Goal: find which of 9 crystals of space group Imm2 has a lattice parameter b of 13.0207 Å, within 0.0800 Å. Candidates are calculated one at a time with SCAN+rVV10 in VASP 6.6.1. For guidance, the table gives the mean atomic mass of every candidate, already known.

```
candidate  mean atomic mass (u)
Cd2HgTe3                    135
Al2GaN3                      28
Al2GaP3                      36
Al2GaAs3                     58
MgCd2SeS2                    65
Cd2HgSeS2                    95
Al2GaSb3                     81
ZnCd2SeS2                    72
ZnCd2Te3                    112
```

The choice is guided by earlier results for crystals of space group Imm2: there, a higher mean atomic mass mostly means a larger lattice parameter b. The first calculation, for Al2GaN3, gives 9.3394 Å. Too low. We move to a higher mean atomic mass and take Cd2HgTe3 (135 u), which gives 13.7797 Å. Linear estimate from the last two results: mean atomic mass about 117 u. Nearest remaining: ZnCd2Te3, with 112 u, giving 13.4786 Å. A straight line through the last two results meets the target at a mean atomic mass of about 77 u, so we calculate Al2GaSb3, the nearest remaining at 81 u, and get 13.0334 Å. This crystal is therefore the one looked for. Search complete after four runs.